A crystal with a set minimum direct gap, sought among crystals of space group P2_1/c

Using r2SCAN in the unnamed code, we calculate the minimum direct gap of one candidate after another from 14 crystals of space group P2_1/c until one comes within 0.200 eV of 0.883 eV. For each candidate, the formation energy is already known from previous calculations. These values are collected below.

| candidate | formation energy (eV/atom) |
|---|---|
| ScAl2InO6 | -2.874 |
| LiAgF4 | -1.854 |
| AuO | -0.110 |
| CdP4 | -0.143 |
| MgSc2GeO6 | -3.066 |
| Na2Be2O3 | -2.317 |
| TiGeO4 | -2.529 |
| HfGeO4 | -2.712 |
| MgSiO3 | -3.069 |
| HfO2 | -3.802 |
| ZrS2 | -1.773 |
| CoP2 | -0.530 |
| FeAsSe | -0.206 |
| ZnP4 | -0.149 |

For crystals of space group P2_1/c, previous results indicate that the minimum direct gap is mostly smaller where the formation energy is higher. The search makes use of this when choosing the next crystal.

First, MgSiO3 is calculated, giving 5.644 eV. That is too high, so the next candidate is a crystal with a higher formation energy: AuO, whose formation energy is -0.110 eV/atom. It gives 0.667 eV. From the last two results, a straight line suggests a formation energy of about -0.238 eV/atom. The remaining candidate closest to this is FeAsSe (-0.206 eV/atom), giving 0.752 eV. This crystal is therefore the one we were looking for, and no further candidates need checking.